Among 12 crystals that contain strontium, which one has a band gap of 2.24 eV, within 0.20 eV? We calculate the band gap one candidate at a time with HSE06@PBE in GPAW. All crystal structures had been relaxed with PBEsol before these calculations were run. We already know the mean atomic mass of all the candidates:

```
candidate   structure  mean atomic mass (u)
SrAl2Te4         I422                  93.1
SrZrO3           Imma                  45.4
Sr3SeO2        I4/mmm                  62.3
SrCa3O4          C2/m                  34.0
Sr2ZrSnO6        I4/m                  48.1
BaSrZrHfO6         Cm                  59.1
Sr3As4           Fdd2                  80.4
SrHgO2           R-3m                  80.1
SrTe2          I4/mcm                 114.3
SrTaNO2          Ama2                  62.9
Sr6GaN5      P6_3/mcm                  55.5
SrAgTeF        P4/nmm                  85.5
```

So, going by earlier results for crystals that contain strontium, a higher mean atomic mass mostly means a smaller band gap, and that is how the candidate is chosen.

1. Beginning with SrCa3O4, we get a band gap of 5.41 eV.
2. The value lies above the target. A crystal with a higher mean atomic mass should help, so Sr3SeO2 (62.3 u) is next, giving 3.36 eV.
3. Drawing a straight line through the last two points, the target should sit near a mean atomic mass of 77.8 u. The closest remaining candidate is SrHgO2, at 80.1 u, which gives 3.95 eV.
4. Contrary to the rule of thumb, SrHgO2 ends up further from the target. Clearly more than the mean atomic mass matters, but the search continues. We're above the target, so we pick SrAl2Te4, whose mean atomic mass of 93.1 u is higher. That gives 1.90 eV.
5. A straight line through the last two results puts the target at a mean atomic mass of about 90.9 u. Among the candidates left, SrAgTeF comes nearest with 85.5 u, and it gives 2.33 eV.

This is the one we wanted, and the search ends after five runs.